Goal: an elastic constant C13 of 112.8 GPa, to within 1.0 GPa. The candidates are 10 crystals of space group I4/m that contain nitrogen. PET-OMAD-S calculations in UPET are run for one at a time. Each candidate has a known volume per atom. These values come from earlier calculations and are listed below.

| candidate | volume per atom (Å³) |
|---|---|
| Sc4InN5 | 11.4 |
| ZrTi4N5 | 9.8 |
| Hf5CN4 | 11.5 |
| YIn4N5 | 12.9 |
| Nb4CN4 | 11.3 |
| Y4HfN5 | 13.5 |
| ZrHf4N5 | 11.4 |
| HfNb4N5 | 10.8 |
| Sc4AlN5 | 10.6 |
| YAl4N5 | 9.7 |

The choice is guided by earlier results. In crystals of space group I4/m that contain nitrogen, a larger volume per atom mostly comes with a lower elastic constant C13.

We start with Nb4CN4. The result is 145.4 GPa. Too high. We move to a larger volume per atom and pick Y4HfN5 (13.5 Å³). The result is 98.9 GPa. The linear estimate is a volume per atom of about 12.8 Å³. Nearest among the rest is YIn4N5, with 12.9 Å³. Its result is 103.3 GPa. A straight line through the last two results puts the target at a volume per atom of about 11.6 Å³. Of those left, Hf5CN4 comes nearest, at 11.5 Å³. It gives 108.2 GPa. Below target, so the search turns to a smaller volume per atom. Sc4InN5 has 11.4 Å³ and gives 113.4 GPa. The result matches 112.8 GPa within the tolerance. The search among the crystals stops here.